**Search among sheets that contain selenium for a given electron affinity**

Target: an electron affinity of 4.03 eV, within 0.02 eV. Candidates: 9 sheets that contain selenium. Method: SCAN in VASP, one candidate at a time. The crystal structures were relaxed with PBE+D3(BJ) before these calculations. Earlier calculations give the band gap of every candidate. The values are listed below.

| candidate | form | band gap (eV) |
|---|---|---|
| MoSe2 | 2 layers | 1.240 |
| BiSbTe2Se | single layer | 0.892 |
| BiSbTeSe2 | 3 layers | 0.549 |
| As2Se3 | single layer | 0.954 |
| Bi2Te2Se | 2 layers | 0.574 |
| WTeSe | 4 layers | 0.744 |
| InSe | single layer | 1.933 |
| Sb2Se3 | single layer | 0.975 |
| Sb4Te3Se3 | single layer | 0.706 |

The choice follows a trend seen in earlier results for sheets that contain selenium. When the band gap is larger, the electron affinity is mostly smaller. First we calculate Sb2Se3. The electron affinity is 4.37 eV. This is too high. So a crystal with a larger band gap is next: MoSe2, with 1.240 eV. It gives 4.03 eV. The search is complete. This is the crystal it was looking for.